# Finding the biaxial strain in the (001) plane that gives ZrGe3O8 (C222) a chosen band gap

Our goal is a band gap of 3.942 eV for ZrGe3O8 (C222), within 0.006 eV, and the setting we can change is the biaxial strain in the (001) plane. We find it by running HSE06@PBE calculations in GPAW. Before these calculations, the crystal structures had been relaxed with PBE. The settings available to us are limited to -0.5, 0, +0.5 and +1 %, so the search has to stay within these values.

As a starting point we choose 0 %, and the calculation gives 3.904 eV. The value is below the target. With only one result, we do not yet know which direction raises it, so we try +0.5 % next and get 3.863 eV. The last two runs define a straight line, and that line reaches the target near −0.46 %. The closest setting on offer is −0.5 %. It gives 3.942 eV. We have reached 3.942 eV within the tolerance, and the search ends here.